To find the biaxial strain in the (0001) plane for which the minimum optical phonon frequency of ZnCdO2 (P3m1) is 73.2 cm⁻¹ (within 0.5 cm⁻¹), I ran a series of PBE calculations in GPAW. Only 0, +1.5, +3 and +4.5 % can be used as settings.

I started at 0 %, which gives 66.7 cm⁻¹.

The value from the first run, taken at an end of the range, was too low. The settings left to try all lie on the same side of it. Of these, +1.5 % is next, with a result of 70.1 cm⁻¹.

Drawing a straight line through the two most recent results puts the target at roughly +2.9 %. The nearest setting I can use is +3 %. It gives 73.3 cm⁻¹.

This is within the tolerance of the target, so I stopped the search here.